**Share of Br replaced by I as a means of setting the volume per atom of K4Br3Cl (Im-3m)**

Using VASP and PBEsol, a series of runs was performed on K4Br3Cl (Im-3m) to locate the share of Br replaced by I at which its volume per atom equals 29.420 Å³ within 0.300 Å³. Only the following settings can be computed: 0, 33.3, 66.7 and 100 %.

At 66.7 %, the initial calculation yields 33.578 Å³.

This is above the target. Since a single run does not show which direction to take, a second run is made at 33.3 %, giving 31.614 Å³.

Continuing beyond the last setting to 0 % gives 29.485 Å³, as the previous step had not gone far enough.

This result is close enough to the target, within the stated tolerance, and the search ends at this point.

For reference, the runs are summarised below in the order of their execution.

<table>
<tr><th>share replaced (%)</th><th>volume per atom (Å³)</th></tr>
<tr><td>66.7</td><td>33.578</td></tr>
<tr><td>33.3</td><td>31.614</td></tr>
<tr><td>0</td><td>29.485</td></tr>
</table>